For TaNbN2 (P31m), the question is which share of Nb replaced by V brings the mean nearest-neighbour distance to 2.024 Å, within 0.003 Å. Runs with PBE in Quantum ESPRESSO 7.5 settle it. Only a discrete set of settings can be examined here, namely 0, 33.3, 66.7 and 100 %.

The first run, at 33.3 %, gives 2.048 Å. The value is too high. Since one run alone does not show which way to go, we make a second at 0 %, which gives 2.090 Å.

Drawing a straight line through the last two results, we expect the target at about 52 %. The closest setting we can use is 66.7 %. It gives 2.033 Å. The last step went the right way but not far enough, so the next run is made further on, at 100 %. It gives 2.019 Å. The available settings do not allow the target of 2.024 Å to be met within the tolerance. The two neighbouring settings 66.7 % and 100 % bracket it, and 100 % comes nearer, with 2.019 Å. A straight line between their results meets the target at about 88 %.